For Fe3NiB4 (Cm), we search for the strain along [100] under uniaxial stress at which the uniaxial stress equals 2.6 GPa within 0.3 GPa. All runs use PBE in VASP. Only -1, -0.5, +0.5 and +1 % are available as settings for the runs.

We begin with -0.5 %. The result is -1.3 GPa. We know that more stretching needs more tensile stress. With the current value too low, this points to +1 %, which yields 2.6 GPa. We accept this result, since it falls within the tolerance around the target 2.6 GPa. The search ends after two runs.